Calculations with PBEsol in VASP were used to find the strain along [001] under uniaxial stress that brought the mean nearest-neighbour distance of Co3Ni (P2/m) to 2.4363 Å, within 0.0009 Å. Only the settings 0, +0.5, +1 and +1.5 % were available for runs.

Started at +1.5 %. Result: 2.4402 Å. Result too high. Because stretching a crystal usually moves its atoms apart, the search moved to +0.5 %, which returned 2.4291 Å. From a straight line through the last two points, the target lay at about +1.15 %. At +1 %, the nearest available setting, the result was 2.4358 Å. The search ended here, since the result was inside the tolerance. Total: three runs.